# The biaxial strain in the (0001) plane at which TiWCN (P-3m1) reaches the wanted density

For TiWCN (P-3m1), we want a density of 10.283 g/cm³ (within 0.020 g/cm³) and ask which biaxial strain in the (0001) plane gives it. Calculations with SevenNet-l3i5 in SevenNet were used to find out. Our choice was restricted to the settings we could actually run, which were -1.5, -0.75, 0, +0.75 and +1.5 %.

At −0.75 %, the result is 10.592 g/cm³. Our current value is too high. From physics we expect that stretching a crystal usually lowers its density. Following that, we chose +0.75 %, and it gave 10.381 g/cm³. A linear estimate based on the last two runs gives about +1.45 %. We ran +1.5 %, as close to that as possible, and obtained 10.275 g/cm³. That lies within the tolerance of the target, so no more runs are needed.